Search for the biaxial strain in the (11-20) plane that brings the maximum zone-centre phonon frequency without LO shift of Os (hcp) to 197 cm⁻¹, within 2 cm⁻¹, using PBE calculations in VASP. The available settings are 0, +1, +2 and +3 %. No runs are possible between or beyond them.

First run at 0 %: 211 cm⁻¹. An end setting was used first and its value is too high. Only one side is left to search, and +2 % comes next, with 182 cm⁻¹.

Drawing a straight line through the last two points puts the target near +1.0 %. The closest setting on offer is +1 %. Result: 197 cm⁻¹. Inside the tolerance, so search finished. Total: three runs.